A target lattice parameter a among crystals of space group P-4m2

We search 17 crystals of space group P-4m2 for a lattice parameter a of 4.45 Å, within 0.04 Å, calculating one candidate after another with WC in GPAW. For all candidates the mean atomic mass is known in advance:

| candidate | mean atomic mass (u) |
|---|---|
| Al3GaAs2N2 | 41.1 |
| GeSnO4 | 42.6 |
| Si7Sn | 39.4 |
| In3AgAs2Se2 | 95.0 |
| SiGe3 | 61.5 |
| SiSnC2 | 42.7 |
| Ga2AsP | 61.3 |
| Al2Ga3InN6 | 38.5 |
| Si2GeSn | 61.9 |
| GaBP2 | 35.6 |
| Al3GaSb2As2 | 68.0 |
| Mg2SeS | 39.9 |
| AlGa3P4 | 45.0 |
| HgZnTe2 | 130.3 |
| LiInSe2 | 69.9 |
| LuTaO4 | 70.0 |
| AlInAs2 | 72.9 |

The choice follows a trend seen for crystals of space group P-4m2. Earlier results show that a higher mean atomic mass mostly comes with a larger lattice parameter a.

Starting with LuTaO4, we get 3.54 Å. Since that is too low, we choose HgZnTe2, with a higher mean atomic mass of 130.3 u, and obtain 4.43 Å. The search stops with this crystal, since it is the one we were looking for.